# Picking out a crystal of wanted density of states near the Fermi level from crystals that contain ruthenium

Target: a density of states near the Fermi level of 1.343 states/eV per atom, within 0.020 states/eV per atom, from a pool of 12 crystals that contain ruthenium. Each run covers one candidate, using SCAN in VASP 6.6.1. All crystal structures used here come from an earlier relaxation with PBE. For guidance, the known mean atomic mass of every candidate is listed here.

| candidate | structure | mean atomic mass (u) |
|---|---|---|
| Ba2Ru2N3F3 | Fmm2 | 58 |
| PtRu2 | Immm | 132 |
| TiNbRu2 | Pmma | 86 |
| Fe2PtRu | P4/mmm | 102 |
| PdPtRu2Si2 | P-6m2 | 93 |
| TiNiRuSi2 | I-4m2 | 53 |
| Ba2NbRuO6 | P4/mmm | 56 |
| Sr2ZrRuO6 | I4/m | 46 |
| Al3CoNiRu | P4mm | 50 |
| TaAgRu2 | Heusler | 123 |
| NbNiRuSi2 | I-4m2 | 62 |
| AlCu2Ru | P4/mmm | 64 |

For crystals that contain ruthenium, earlier results mostly pair a higher mean atomic mass with a higher density of states near the Fermi level. Candidates are picked with this in mind.

First up is Ba2NbRuO6: 0.469 states/eV per atom. Below target, so we choose a higher mean atomic mass. TaAgRu2 (123 u) gives 1.340 states/eV per atom. Here the search ends, since this is the crystal that was looked for.